## Band gap of HfSnO4 (Cmmm) as a function of strain along [010] under uniaxial stress

The aim is to find the strain along [010] under uniaxial stress at which the band gap of HfSnO4 (Cmmm) reaches 2.302 eV, within 0.005 eV. Calculations with PBEsol in VASP are used to answer this. Because the runs were restricted to -2, -1, 0, +1 and +2 %, intermediate settings are not considered here.

The search begins at -2 %, where the result is 2.337 eV. Because the opening run at the extreme end of the range already produced a value above the target, the search could move in one direction only. At 0 % the result was 2.291 eV. Between -2 % and 0 % the value passes the target, so the calculation continues at -1 %, giving 2.316 eV. The target 2.302 eV falls between the results for -1 % and 0 %, which are adjacent settings. Both miss the tolerance. Closest: 0 %, at 2.291 eV. A straight line between the two results crosses the target near -0.4 %.